H2C5S2N2 (P2_1/c): finding the pressure that gives the wanted density

I wanted the pressure at which H2C5S2N2 (P2_1/c) has a density of 2.12 g/cm³, to within 0.02 g/cm³. To find it, I ran rVV10 in the unnamed code. I have 0, 2, 4 and 6 GPa to choose from when setting up runs, and nothing in between.

Starting at 0 GPa, I get 1.83 g/cm³. The result so far is too low. Since pressure raises the density, I moved to 4 GPa, which gives 2.12 g/cm³. That is close enough to 2.12 g/cm³, so I ended the search here.